Screening crystals that contain zirconium for a specified maximum zone-centre phonon frequency without LO shift

The question in this section is which of 16 crystals that contain zirconium has a maximum zone-centre phonon frequency without LO shift of 702.0 cm⁻¹, to within 20.0 cm⁻¹. The maximum zone-centre phonon frequency without LO shift was calculated one candidate at a time with PBE in the unnamed plane-wave code.

The following table shows the volume per atom of each candidate, which was obtained in earlier calculations.

```
candidate   structure  volume per atom (Å³)
Ca2ZrTiO6        I4/m                12.407
SrZrSnPbO6        I-4                14.058
ZrSnPb2O6       Fm-3m                14.317
Ca2ZrHfO6      P4/mmm                14.039
ZrTi2N3          Immm                10.509
Zr3HfS8         I-42m                20.936
BaSrZr2O6        Amm2                14.834
Sr3ZrSn2O9      P-3m1                14.064
SrZrAg2Se4       Cmm2                25.913
ZrZnCu2S4         I-4                20.304
ZrTi2Pb3O9      P-3m1                13.352
ZrGeO4           Cmmm                11.459
Zr2HfTiO8        Immm                12.409
Zr4HfO10         I4/m                11.134
Mg2ZrTiO6        I4/m                11.640
Cs2ZrCl6        Fm-3m                34.726
```

The choice of candidates was guided by earlier results for crystals that contain zirconium, in which a larger volume per atom is mostly accompanied by a lower maximum zone-centre phonon frequency without LO shift. First, SrZrSnPbO6 was calculated, and the result is 742.1 cm⁻¹. The value is above the target, so the next candidate has a larger volume per atom. This is BaSrZr2O6 (14.834 Å³), which gives 723.8 cm⁻¹. Since the result is too high, I moved to ZrZnCu2S4, whose volume per atom is larger at 20.304 Å³, and this gives 354.4 cm⁻¹. The search therefore ended without a match. On the basis of the results so far and the rule guiding the search, the crystal being sought should have a volume per atom between 14.834 Å³ and 20.304 Å³, yet none of the untried candidates falls within that range. The closest result was that of BaSrZr2O6, at 723.8 cm⁻¹.